**Adjustment of biaxial strain in the (010) plane to reach a set volume per atom for AlAgSeS (Cc)**

The aim was to find the biaxial strain in the (010) plane at which the volume per atom of AlAgSeS (Cc) reached 23.563 Å³, within 0.040 Å³. This was determined by calculations with PBE in VASP 6.6.1. The runs were restricted to the following settings: -1.5, -0.75, 0, +0.75 and +1.5 %.

A first calculation at 0 % yielded 23.352 Å³. The value so far was too low. Since stretching a crystal usually gives it more volume, the next run used +0.75 %, which gave 23.541 Å³. This was within the tolerance, and the search ended.